# Substitution energy as a selection criterion for gold-doped crystals

This entry seeks a crystal with a substitution energy of 2.41 eV, within 0.30 eV, among 11 gold-doped crystals. Each candidate is calculated in turn with r2SCAN+rVV10, using the unnamed plane-wave code. The table below lists the distance to the site's neighbours for each candidate, taken from earlier calculations.

```
candidate	crystal structure	defect	mean distance to neighbours (Å)
Ge3N4	P6_3/m	Au-doped, cell of 42 atoms	2.0756
Fe	fcc	Au-doped, cell of 27 atoms	2.6221
AlPt3	I4/mcm	Au-doped, cell of 32 atoms	2.7823
Ge2Sb2Te5	P-3m1	Au-doped, cell of 36 atoms	2.6599
InSe	R3m	Au-doped, cell of 28 atoms	2.5760
Co3IrSi4	R3	Au-doped, cell of 32 atoms	2.6270
Pt2Ge	P-62m	Au-doped, cell of 27 atoms	2.8611
ZnCu2SiTe4	I-42m	Au-doped, cell of 32 atoms	2.6971
WO3	P4/ncc	Au-doped, cell of 32 atoms	1.9486
Al3NiCuPt	R3m	Au-doped, cell of 24 atoms	2.7813
Bi2SeO2	I4/mmm	Au-doped, cell of 25 atoms	2.5528
```

The choice is guided by earlier results for gold-doped crystals, in which a larger distance to the site's neighbours is mostly accompanied by a lower substitution energy.

The first calculation, for Au-doped Fe, yields 0.24 eV. With the result below the target, Au-doped Bi2SeO2 follows, having a distance to the site's neighbours of 2.5528 Å, which is smaller. Its result is 2.54 eV. With the target of 2.41 eV met within the tolerance, the search ends here, after two runs, with this crystal.